**Adjusting pressure in Ge4Se3S (Pm) until the lattice parameter b matches the target**

Question for this entry: at which pressure does the lattice parameter b of Ge4Se3S (Pm) come to 3.826 Å (within 0.004 Å)? I answer it with rev-vdW-DF2 runs in VASP 6.6.1. For this, I am restricted to runs at 0, 2, 4, 6 and 8 GPa.

I started at 0 GPa and got 3.842 Å.
Result is too high. From physics, pressure usually shortens the lattice parameters. Next I ran 4 GPa, and it gave 3.803 Å.
Drawing a straight line through the last two points puts the target near 1.6 GPa. At 2 GPa, the nearest available, the result is 3.825 Å.
Good enough: the result is within tolerance, and I made three runs in total.

For the record, these are all the runs in the order they were made.

| pressure (GPa) | b (Å) |
|---|---|
| 0 | 3.842 |
| 4 | 3.803 |
| 2 | 3.825 |